I sought, among 14 crystals that contain rubidium, a crystal with a Debye temperature of 343.4 K within 10.0 K. The Debye temperature was computed with SevenNet-0+D3(BJ) in SevenNet 0.13.0, one candidate at a time.

From earlier calculations, the volume per atom of each candidate is already known. I list these values in the following table.

| candidate | structure | volume per atom (Å³) |
|---|---|---|
| CsRbS | P4/nmm | 39.02 |
| RbKS | P4/nmm | 32.98 |
| RbBF4 | Cmcm | 18.01 |
| Rb2NiO2 | I4/mmm | 22.48 |
| RbK3Ni2O4 | Amm2 | 20.47 |
| RbK2Nb3O9 | P3m1 | 13.52 |
| Rb2KNb3O9 | P3m1 | 13.71 |
| Rb3KNi2O4 | Amm2 | 21.79 |
| RbK3Na4Te4 | P-43m | 38.77 |
| Rb2BaMgP2O8 | P-3m1 | 14.05 |
| Rb2K3Cl5 | C2/m | 28.20 |
| RbKMnF4 | I4mm | 17.55 |
| CsRbPtI6 | F-43m | 39.22 |
| RbKNiO2 | Cmcm | 21.11 |

Earlier results for crystals that contain rubidium show that those with a larger volume per atom mostly have a lower Debye temperature. I use this to guide the choice of the next candidate.

I began with RbKMnF4, for which the Debye temperature comes out as 298.1 K.

The result is below the target. Moving to a smaller volume per atom, I took RbK2Nb3O9, at 13.52 Å³, which gives 350.3 K.

I stop here, since this crystal meets the target of 343.4 K.